For LaCd (CsCl type), the goal is a bulk modulus of 54.5 GPa, with a tolerance of 0.6 GPa. The setting to vary is the pressure, and each run is a PBEsol calculation in VASP. The available runs cover 0, 1, 2 and 3 GPa and nothing in between.

The first run, at 0 GPa, gives 50.7 GPa. The search began at one boundary of the settings, where the value proved too low. Moving to the only side left, it tries 2 GPa and finds 58.8 GPa. A straight line through the last two runs reaches the target at about 0.9 GPa. The nearest available setting is 1 GPa, which gives 54.8 GPa. With the target reached within the tolerance, no further runs are needed. In total the search took three runs.